## Thickness of a film with (100) faces and the ionisation energy of GeO2 (rutile)

At which thickness of a film with (100) faces does the ionisation energy of GeO2 (rutile) reach 8.603 eV, within 0.010 eV? Calculations with PBEsol in GPAW 26.7.0 answer this. We can compute results at 4.4, 6.6, 8.9 and 11.1 Å, and at no other setting.

A first run at 11.1 Å gives 8.379 eV. The search started from an extreme setting. That run gave a value that was too low. All remaining settings therefore lie on one side. The next choice was 6.6 Å, which gave 8.484 eV. This moved toward the target, but not far enough. We go further, to 4.4 Å. The result is 8.604 eV. This is close enough to the target of 8.603 eV. The search stops here.